The search concerns 9 crystals that contain silver, of which one with a shear modulus of 36.42 GPa (within 0.90 GPa) is wanted. Each shear modulus is calculated separately with PET-MAD-S 1.6+D3(BJ) in UPET.

The table below lists the volume per atom of the candidates as known from earlier calculations.

| candidate | structure | volume per atom (Å³) |
|---|---|---|
| ScAg2SbS4 | P2/m | 20.002 |
| VAgO3 | Fd-3m | 11.835 |
| K4AgAuP2 | C2/m | 26.895 |
| AlCdAgHgTe4 | I-4 | 32.361 |
| ScAg2AsS4 | P2/m | 18.966 |
| AgBiF4 | R-3m | 15.342 |
| Cd2CuAg3Ge2Te8 | C2 | 30.762 |
| Al2CuAgSe4 | I-4 | 22.660 |
| AgPO3 | Fd-3m | 9.600 |

Among crystals that contain silver, a lower shear modulus is mostly seen where the volume per atom is larger, according to earlier results. This guides the selection.

Al2CuAgSe4 is calculated first and yields 21.65 GPa. As the value is too low, ScAg2SbS4 is calculated next, its volume per atom being smaller at 20.002 Å³. The result is 20.14 GPa. Contrary to the rule of thumb, ScAg2SbS4 gives a value further from the target, which shows that the volume per atom is not the only factor. The search goes on. As the value is too low, AgBiF4 is calculated next, its volume per atom being smaller at 15.342 Å³. The result is 25.83 GPa. The result falls short of the target, and a candidate with a smaller volume per atom is therefore chosen, namely VAgO3 (11.835 Å³). It yields 35.89 GPa. The target is met by this crystal, so no further candidates are examined.